**Poisson's ratio of Ge (diamond) as a function of share of Ge replaced by Si**

The target is a Poisson's ratio of 0.2128 ± 0.0007 for Ge (diamond). The required share of Ge replaced by Si is found from PBE runs in VASP. The accessible settings are restricted to 25, 62.5, 87.5 and 100 %.

A first calculation at 25 % yields 0.1943. The opening run at an extreme setting came out too low, which leaves settings on one side only. At 62.5 %, the value is 0.2018. Moving further in the same direction, to 100 %, yields 0.2147. The target falls between 62.5 % and 100 %. The intermediate setting 87.5 % gives 0.2114. Settings 87.5 % and 100 % are neighbours whose results enclose the target of 0.2128. Neither is within tolerance, so no setting qualifies. The closest result, 0.2114, comes from 87.5 %. A linear estimate places the target at about 93 %.